Looking through films that contain silicon for a set value of electron affinity

The question is which of 8 films that contain silicon has an electron affinity of 4.7 eV, to within 0.1 eV. The electron affinity is calculated for one candidate at a time with PW91 in Quantum ESPRESSO 7.5. The crystal structures had been relaxed beforehand with PBEsol. Earlier calculations give the following values of band gap for the candidates.

| candidate | crystal structure | film | band gap (eV) |
|---|---|---|---|
| Zr3Si3N6Cl2F4(010) | – | 7 Å, Cl at the surface | 2.778 |
| Si3N4(0001) | P6_3/m | 4.4 Å | 1.258 |
| Zr3Si3H2N6F4(010) | – | 7 Å, H at the surface | 2.501 |
| ZrSiN2F2(010) | – | 7 Å, F at the surface | 2.746 |
| SiGe(110) | zinc blende | 3.9 Å, H-capped | 2.170 |
| Si2CN4(100) | Aea2 | 13.8 Å | 3.761 |
| Zr3Si3Br2N6F4(010) | – | 7 Å, Br at the surface | 2.803 |
| Si3Ge2(110) | C2/m | 7.7 Å, H-capped | 1.492 |

For films that contain silicon, earlier data show a smaller electron affinity mostly accompanying a larger band gap. That trend informs which candidate comes next.

1. We begin with ZrSiN2F2(010). Its electron affinity is calculated as 3.2 eV.
2. Since that is too low, Si3N4(0001) is run next for its smaller band gap (1.258 eV). It gives 4.6 eV.

That matches the target of 4.7 eV. Search closed after two runs.